## Finding the share of Ga replaced by In that gives AlGa5N6 (P31m) a chosen lattice parameter a

This search looks for the share of Ga replaced by In that gives AlGa5N6 (P31m) a lattice parameter a of 5.99 Å, to within 0.03 Å. Each run is a PBEsol calculation in VASP. Runs can be made at 0, 20, 60, 80 and 100 % only.

The first run, at 20 %, gives 5.59 Å. This lies below the target. To find the direction, a run at 60 % follows. It yields 5.80 Å.

By a linear estimate, the target lies at about 96 %. The run is made at 100 %, the nearest possible setting. It yields 6.00 Å. With 6.00 Å at 100 %, the target is met. The search used three runs.